The aim was to identify, among 10 crystals of space group P3m1, a crystal whose mean nearest-neighbour distance equals 2.51 Å to within 0.03 Å. Calculations at the PBEsol level were run with VASP 6.6.1 for one candidate at a time.

For all candidates, the mean atomic mass was known beforehand. The values are given below.

```
candidate,mean atomic mass (u)
Ta4CrW3N8,89.96
ZnSnTeSe,97.67
HfSi2C3,45.12
Al5GaAs3N3,39.28
Fe3CoPd2,73.22
AgPd2Sn2,111.63
Zn5Hg3SeS7,77.00
EuGeSb2,117.03
Al2GaInSb4,90.69
Si2PbC3,49.90
```

Earlier results for crystals of space group P3m1 show that those with a higher mean atomic mass mostly have a larger mean nearest-neighbour distance. This is used to guide the choice of candidates.

1. The calculations began with Al2GaInSb4, whose mean nearest-neighbour distance came out as 2.69 Å.
2. A result above the target was obtained, so Fe3CoPd2 was selected, having a lower mean atomic mass of 73.22 u. The calculation gave 2.52 Å.

The target of 2.51 Å is thus met within the tolerance, and the search is concluded after two runs.